The task is to find, among 10 crystals that contain zinc, one whose band gap is 2.70 eV, within 0.20 eV. Candidates are calculated one after another with rSCAN in VASP. The crystal structures had been relaxed with PBE before these calculations.

The table below gives the known mean atomic mass of every candidate.

```
candidate,structure,mean atomic mass (u)
Zn2TeSe,P-6m2,84.33
ZnSn2Te2Se,P3m1,106.16
ZnPbTe2,R-3m,131.94
ZnNi3C,Pm-3m,50.69
ZnCdTe2,Pmc2_1,108.25
Mg5ZnO6,C2/m,23.57
ZnGeSeS,Pmm2,62.26
ZnCdSiGeO6,R3,37.45
Mg4ZnO5,R-3m,24.26
Mg8ZnCdO10,R-3m,26.61
```

Earlier results for crystals that contain zinc point to a trend. A higher mean atomic mass mostly comes with a smaller band gap, so we pick candidates accordingly.

For ZnSn2Te2Se, the first crystal calculated, the band gap is 0.37 eV. Because the result is too low, ZnNi3C is calculated next. Its mean atomic mass of 50.69 u is lower, and it yields 0.00 eV. The result for ZnNi3C moved away from the target, against the rule of thumb, so the mean atomic mass is not all that counts. The search goes on. Because the result is too low, Mg5ZnO6 is calculated next. Its mean atomic mass of 23.57 u is lower, and it yields 4.23 eV. A straight line through the last two results puts the target at a mean atomic mass of about 33.38 u. Of the remaining candidates, ZnCdSiGeO6 comes closest, with 37.45 u, and gives 2.79 eV. This is the crystal we were looking for, so the search ends here.